The aim here is to identify, among 12 crystals of space group R-3m, a crystal whose density equals 8.8 g/cm³ within 0.2 g/cm³. Candidates are calculated one after another with r2SCAN in VASP 6.6.1.

The mean atomic mass of each candidate, already known, is listed in the following table.

| candidate | mean atomic mass (u) |
|---|---|
| ZrTiO4 | 33.85 |
| CaP2C | 28.51 |
| CdGeN2 | 53.26 |
| Nb8C5 | 61.79 |
| ZrTaCN | 74.55 |
| ScAuS2 | 76.51 |
| FeNi | 57.27 |
| ZrHf | 134.86 |
| Hf5Si4N | 101.88 |
| Cs3RbO2 | 86.03 |
| AlRuBi2O6 | 64.20 |
| ZrTi4N5 | 35.27 |

Among crystals of space group R-3m, a higher mean atomic mass has in earlier results mostly gone together with a higher density. The search draws on this tendency. The first calculation, for ZrTiO4, gives a density of 5.6 g/cm³. Since the value falls short of the target, the next candidate should have a higher mean atomic mass. The choice falls on ZrTaCN (74.55 u), which gives 10.6 g/cm³. A straight line through the last two results places the target at a mean atomic mass of about 59.90 u. Of the remaining candidates, Nb8C5 comes closest, with 61.79 u, and gives 7.7 g/cm³. A straight line through the preceding two results meets the target at a mean atomic mass of approximately 66.63 u. The candidate closest to this is AlRuBi2O6, with 64.20 u, and it yields 8.9 g/cm³. Accordingly, this is the crystal that was looked for, and no further candidates need be examined.